This search looks for the pressure that gives FePd2Pt (Heusler) a mean nearest-neighbour distance of 2.5764 Å, within 0.0020 Å. All runs use EAM in LAMMPS 22 Jul 2025. Calculations can be done for 0, 2, 4, 6 and 8 GPa and for no other settings.

First setting 2 GPa. The value comes out as 2.6013 Å. Pressure usually brings the atoms closer together. The value so far is too high. So 4 GPa is tried next. It gives 2.5927 Å.

By a straight line through the last two results, the target lies near 7.8 GPa. 8 GPa is the closest setting available. It yields 2.5770 Å. This is close enough. The search is complete after three runs.